# Finding the pressure for a target band gap in Ba2SiO4 (Pnma)

The workflow varies the pressure for Ba2SiO4 (Pnma). It stops when the calculated band gap is within 0.01 eV of 4.94 eV. All runs use PBEsol in VASP. Only the settings 0, 1.5, 3 and 6 GPa are available for runs.

Run one uses 0 GPa. It yields 4.82 eV. An extreme setting was used first. Its result is too low. This leaves the settings on one side only. The workflow selects 1.5 GPa from them and obtains 4.87 eV.

The last two results define a straight line. This line meets the target at about 3.6 GPa. The next run uses the nearest setting, 3 GPa, and gives 4.89 eV. A linear estimate from the last two runs puts the target near 6.8 GPa. The closest setting that can be used is 6 GPa. It gives 4.94 eV. This meets the tolerance. The workflow ends the search.